The task was to find the share of Ta replaced by Nb that brought the density of LiTa2InN4 (I-4m2) to 9.25 g/cm³, within 0.20 g/cm³. Each run was a PBEsol calculation done in VASP. We restricted ourselves to 0, 25, 50, 75 and 100 %, because no calculations could be carried out at any other setting.

The first run, at 100 %, gave 7.14 g/cm³. We had started at one end of the range, and the result there was already too low. Because no setting lay further out on that side, the search could only continue in the other direction. The next run used 75 % and returned 7.98 g/cm³.

We had moved the right way but not far enough. The next run, further on at 50 %, gave 8.87 g/cm³. The value moved toward the target but did not reach it. We went further to 25 %, which gave 9.73 g/cm³. Neither 25 % nor 50 % gave a result within the tolerance, although the target of 9.25 g/cm³ fell between them, and no setting lay between these two. The best we could do was 50 %, at 8.87 g/cm³. Drawing a straight line between the two results, we estimated that the target would be reached at about 39 %.

Here are all of the runs from this walkthrough, listed in the order they were made.

```
share replaced (%)  density (g/cm³)
100                            7.14
75                             7.98
50                             8.87
25                             9.73
```